We search 11 crystals of three elements for a transverse speed of sound of 2.609 km/s, within 0.100 km/s, calculating one candidate at a time with MACE-MPA-0 in MACE. From earlier calculations, the volume per atom of each candidate is already known, and the values are listed below.

```
candidate,structure,volume per atom (Å³)
LaInAu,P-62m,26.02
Zr3NbO8,I4/mmm,11.19
ZrSi5N8,R-3m,9.42
CaZn4Cu,Cmmm,17.27
LuTiB4,Immm,9.89
GaWP,C2,14.31
AlGa5N6,R3,11.52
ScTaO4,P2_1,11.20
Nb3W2Mo,P3m1,16.95
MgCd4O5,R3m,16.05
Co2NiIr,P3m1,12.12
```

Among crystals of three elements, a larger volume per atom has mostly gone together with a lower transverse speed of sound in earlier results. This trend, which we apply only within crystals of three elements, guides our choice.

For the first candidate, AlGa5N6, the calculation gives 4.312 km/s.

The value is too high. A larger volume per atom should help, so we take Nb3W2Mo, whose volume per atom is 16.95 Å³, and obtain 2.569 km/s.

This is the crystal we were looking for, so the search ends here after two runs.